Here the goal is a minimum optical phonon frequency of 344.8 cm⁻¹ for YB2 (P6/mmm), to within 0.2 cm⁻¹, by adjusting the biaxial strain in the (0001) plane. I did the calculations with PBE in VASP. The only settings I can do runs at are 0, +0.8, +1.6 and +2.4 %.

At 0 % the first calculation gives 346.3 cm⁻¹.

With the first run placed at one end of the range of settings and its result too high, all remaining candidates lie on a single side. Among them, +1.6 % comes next, and it gives 344.8 cm⁻¹.

Since this is within the tolerance, I ended the search here.